The question was at which strain along [010] under uniaxial stress the density of AlGaIn2SbAs3 (Pmm2) would reach 5.24 g/cm³, within 0.01 g/cm³, and we answered it with PBEsol calculations in GPAW. Only the settings -2, -1, 0, +1 and +2 % are admissible for the calculations.

The first run, at 0 %, gave 5.22 g/cm³. Since stretching a crystal usually lowers its density, and our value was too low, we went to -1 % next. It came out at 5.24 g/cm³. This result was close enough to the target of 5.24 g/cm³, and the search ended after two runs.